To find the share of Rb replaced by Cs at which RbF (rock salt) had a volume per atom of 22.020 Å³, within 0.300 Å³, a series of PET-MAD-S 1.6 calculations was run in UPET. Runs could be performed only at 0, 25, 50, 75 and 100 %.

At 100 %, the first run gave 27.242 Å³. At the outermost setting the value was too high. This left the settings on one side only, and of these 75 % was taken next. It gave 26.148 Å³. The result had moved towards the target but fell short, and the next run, at 25 %, gave 23.654 Å³. The change had been in the right direction but too small, so 0 % was tried next and gave 22.222 Å³. The result lay within the tolerance of the target, so the search for 22.020 Å³ was complete after four runs.